Let me now determine at which share of Ta replaced by Nb the density of Ta5VN6 (P-6) equals 11.022 g/cm³ to within 0.500 g/cm³. I calculate it with SCAN, running VASP 6.6.1. The runs I have available cover 0, 20, 60, 80 and 100 % and nothing in between.

My first calculation is at 80 %. It gives 8.630 g/cm³. This falls short of the target. To see which way the value moves, I add a run at 20 % and get 12.008 g/cm³.

Since the results at 20 % and 80 % bracket the target, the next run is at 60 %, between them. This gives 9.739 g/cm³. I end the search without a match. Settings 20 % and 60 % bracket 11.022 g/cm³, yet both miss it by more than the tolerance. I report 20 %, the closer one, with 12.008 g/cm³, and note that linear interpolation puts the target near 37 %.